Target: a band gap of 1.15 eV, within 0.09 eV, among 9 crystals with the zinc-blende structure. Each candidate is calculated in turn with rSCAN in GPAW 26.7.0. All structures had been relaxed with PBEsol before these calculations. The candidates, with their known mean atomic mass:

```
candidate  mean atomic mass (u)
SnC                       65.36
CdSe                      95.69
MgO                       20.15
HgSe                     139.78
GaN                       41.87
HgTe                     164.09
NiO                       37.35
SiC                       20.05
ZnO                       40.69
```

In crystals with the zinc-blende structure, earlier results link a higher mean atomic mass mostly to a smaller band gap. This trend guides which candidate comes next.

The band gap of HgTe, the first candidate, comes out as 0.00 eV. The result is too low. Next is HgSe, whose mean atomic mass is lower (139.78 u), giving 0.00 eV. This is too low, so a crystal with a lower mean atomic mass is next: CdSe, at 95.69 u. It gives 1.03 eV. To raise the result, SnC is chosen for its lower mean atomic mass of 65.36 u. It gives 1.06 eV. This crystal satisfies the target within tolerance and is the one sought.